### Solving for pressure: the lattice parameter a of AlB3N4 (Imm2)

We look for the pressure that brings the lattice parameter a of AlB3N4 (Imm2) to 2.624 Å within 0.001 Å, using r2SCAN+D3(BJ) in VASP. Only 0, 1, 2 and 4 GPa are available as settings for the runs.

We start at 0 GPa and obtain 2.631 Å.

The current result is too high. We use the fact that pressure usually shortens the lattice parameters and choose 1 GPa as the next setting. This run gives 2.627 Å.

A straight line through the last two runs reaches the target at about 1.7 GPa. The nearest available setting, 2 GPa, gives 2.624 Å.

The result meets the target 2.624 Å within the tolerance, and we stop here after three runs.